Which of 17 films that contain germanium has a density of states near the Fermi level of 0.269 states/eV per atom, within 0.020 states/eV per atom, is examined here with PBE in the unnamed plane-wave code, the density of states near the Fermi level being calculated for one candidate at a time.

As a starting point, the mean nearest-neighbour distance of each candidate, as determined in earlier calculations, is shown below.

| candidate | crystal structure | film | mean nearest-neighbour distance (Å) |
|---|---|---|---|
| NbMnSi2Ge2(100) | – | 8 Å, Si at the surface | 2.55 |
| CaSiGe(11-20) | R3m | 5.9 Å | 2.63 |
| Cu2GeSe3(100) | Imm2 | 6.1 Å | 2.38 |
| Ge2PbC(11-20) | P-6m2 | 9.8 Å | 2.13 |
| CoNi2PdSi6Ge2(11-20) | – | 8 Å, Pd at the surface | 2.36 |
| Si2Ge3Sn6Pb(100) | C2 | 6.6 Å | 2.71 |
| Si3Ge4Sn2C(010) | Imm2 | 7.9 Å | 2.34 |
| W2Si3Ge(010) | Amm2 | 6.9 Å | 2.54 |
| Mo3Ge4As2(001) | – | 12 Å, As at the surface | 2.71 |
| Ta3SiGe5(001) | C2 | 6.8 Å | 2.66 |
| W2MoSi4Ge2(010) | Imm2 | 4.9 Å | 2.50 |
| NbMnGe4(100) | C2/m | 8.4 Å | 2.64 |
| NiPdSiGe(010) | P2_1/m | 3.4 Å | 2.28 |
| MoSiGe(110) | I4mm | 11.6 Å | 2.58 |
| CoNi2PtSi6Ge2(11-20) | – | 8 Å, Pt at the surface | 2.36 |
| CoNiRuGe6(11-20) | P3m1 | 8.1 Å | 2.42 |
| KNaGe7(11-20) | P3m1 | 12.6 Å | 2.71 |

Among films that contain germanium, a larger mean nearest-neighbour distance has been found in earlier results to go mostly with a higher density of states near the Fermi level, and the selection was guided accordingly. The first candidate is NbMnSi2Ge2(100), for which a density of states near the Fermi level of 0.647 states/eV per atom is obtained. The value is too high, and NiPdSiGe(010), having a smaller mean nearest-neighbour distance of 2.28 Å, is therefore examined. It gives 0.451 states/eV per atom. The result lies above the target. Accordingly, Ge2PbC(11-20), whose mean nearest-neighbour distance of 2.13 Å is smaller, is calculated next and gives 0.262 states/eV per atom. The target of 0.269 states/eV per atom is reached within the tolerance, and the search was completed after three runs with this crystal.